**Screening crystals that contain zinc by their density**

The target is a density of 4.08 g/cm³, with a tolerance of 0.20 g/cm³. There are 11 crystals that contain zinc to choose from. We calculate them one at a time, with PW91 in SIESTA. We already know the mean atomic mass of each candidate. They are shown in the table below.

| candidate | mean atomic mass (u) |
|---|---|
| Mg6ZnS7 (R-3m) | 31.12 |
| SrZn2Sb2 (P-3m1) | 92.38 |
| Sr3Zn6SbAs5 (P31m) | 76.77 |
| ZnPd (P4/mmm) | 85.90 |
| Mg6ZnSe7 (R-3m) | 54.57 |
| ZnS (zinc blende) | 48.72 |
| Zn4HgS5 (R3m) | 62.24 |
| ZnCu (CsCl type) | 64.46 |
| CdZnS2 (R3m) | 60.48 |
| Zn13Fe (C2/m) | 64.70 |
| ScZnAlPd (F-43m) | 60.93 |

We can use earlier results for crystals that contain zinc. In these, a higher mean atomic mass usually comes with a higher density. So the mean atomic mass helps us choose.

Our first choice is ScZnAlPd. For it we obtain 6.22 g/cm³. The result is above what we want. We turn to ZnS, which has a lower mean atomic mass of 48.72 u. Its calculation gives 3.96 g/cm³. This crystal is the one we wanted. The search ends after two runs.